Exercise: matching a minimum direct gap within a set of crystals of space group Pm

Among 10 crystals of space group Pm, we search for one with a minimum direct gap of 0.968 eV within 0.030 eV, calculating each candidate separately with PBE in GPAW 26.7.0. All geometries come from an earlier relaxation with rev-vdW-DF2. Already available for each candidate is its mean atomic mass, as listed here.

```
candidate    mean atomic mass (u)
Pb8TeSe5S2                  140.3
Ge8TeSe5S2                   73.0
Ge8TeSe4S3                   70.0
Ge4Te2SeS                    82.1
Sn8TeSe5S2                   96.0
WSiBi2O8                     63.2
Ge6Sn2Se5S3                  72.8
Ge4Se3S                      69.9
Ge3SnS4                      58.1
Ge3SnSe2S2                   69.8
```

Earlier results for crystals of space group Pm show that those with a higher mean atomic mass mostly have a smaller minimum direct gap. This guides the choice of the next candidate.

A first calculation on Ge3SnSe2S2 returns 1.011 eV. To bring the result down, the search picks a crystal with a higher mean atomic mass: Ge6Sn2Se5S3 (72.8 u). It gives 0.821 eV. As the value falls short of the target, the next candidate should have a lower mean atomic mass. This is Ge4Se3S, at 69.9 u, which gives 0.978 eV. Here we have found the crystal in question, and no further run is needed.